We search for the biaxial strain in the (001) plane that brings the density of Sr2TiNbO6 (P4/mmm) to 5.47 g/cm³, with a tolerance of 0.01 g/cm³. Each run uses PBEsol in VASP. Only the settings -1, -0.5, 0, +0.5 and +1 % are available for runs.

At 0 %, the first calculation yields 5.51 g/cm³.

It is known that stretching a crystal usually lowers its density. The value so far is too high, so the next run uses +1 %, with a result of 5.43 g/cm³.

The last two runs define a line that meets the target near +0.50 %. Running at +0.5 %, the nearest setting, gives 5.47 g/cm³.

The value is close enough to the target, so the search ends after three runs.

The following table summarizes every run in the order in which it was performed.

| strain (%) | density (g/cm³) |
|---|---|
| 0 | 5.51 |
| 1 | 5.43 |
| 0.5 | 5.47 |